**Setting the mean nearest-neighbour distance of CoIrMo6 (Pm-3) by biaxial strain in the (111) plane**

Target: a mean nearest-neighbour distance of 2.519 Å ± 0.001 Å for CoIrMo6 (Pm-3). Setting varied: biaxial strain in the (111) plane. Method: PBE in VASP. Runs are available only at -0.75, 0, +0.75 and +1.5 %.

A first calculation at −0.75 % yields 2.509 Å. The current value is too low, and stretching a crystal usually moves its atoms apart. This points to +0.75 % as the next setting. It gives 2.520 Å. The search is complete after two runs, since this value is within the tolerance.